### The strain along [0001] under uniaxial stress that gives Bi7Sb (R3m) a chosen transverse strain

The target is a transverse strain of -0.18 % for Bi7Sb (R3m), within 0.04 %. The setting to vary is strain along [0001] under uniaxial stress. Each run uses r2SCAN in VASP. The settings at which a calculation may be performed are restricted to -2, -1, +1 and +2 %.

The first run is at -2 %. It gives 0.40 %.

So far the result was too high. It is known that a crystal that is stretched in one direction usually shrinks across it. That pointed to +1 % as the next setting. The run gave -0.19 %.

This is within the tolerance. The search ends here.

Exactly -0.18 % lies at about +0.95 %. This follows from interpolating between the runs.